The following question is considered: which of 9 crystals of three elements has a maximum atomic spin moment of 4.436 μB, within 0.200 μB? The maximum atomic spin moment is obtained with LDA+U in VASP, one candidate after another. Relaxation of the crystal structures had been carried out with PBEsol before the present calculations were made. For each candidate, the density of states near the Fermi level has already been calculated. The values are given below.

```
candidate,structure,DOS within 0.2 eV of the Fermi level (states/eV per atom)
GdYGe2,Amm2,0.531
VAsF,Cmmm,0.360
GaCuO2,P3m1,0.289
DyNiSb,half-Heusler,2.442
DyMn2Si2,I4/mmm,1.422
Sr2RhO4,I4/mmm,0.627
Sr2CrO4,I4/mmm,0.301
VNF,Cmmm,0.134
TiTaO4,Cmmm,0.463
```

Earlier results for crystals of three elements show that those with a higher density of states near the Fermi level mostly have a larger maximum atomic spin moment. This is used to guide the choice of candidates.

For the first candidate, VAsF, the calculation gives 2.334 μB.

Since the value falls short of the target, a candidate with a higher density of states near the Fermi level is chosen, namely Sr2RhO4 (0.627 states/eV per atom). The calculation yields 0.219 μB.

The calculation for Sr2RhO4 leads away from the target, contrary to the rule of thumb. Other factors besides the density of states near the Fermi level must be involved, and the search is resumed. A crystal with a higher density of states near the Fermi level is needed because the last value is too low. The choice falls on DyNiSb (density of states near the Fermi level 2.442 states/eV per atom), which gives 4.896 μB.

A crystal with a lower density of states near the Fermi level is needed because the last value is too high. The choice falls on DyMn2Si2 (density of states near the Fermi level 1.422 states/eV per atom), which gives 4.453 μB.

This crystal meets the target of 4.436 μB within the tolerance and is thus the one that was sought. The search required four runs.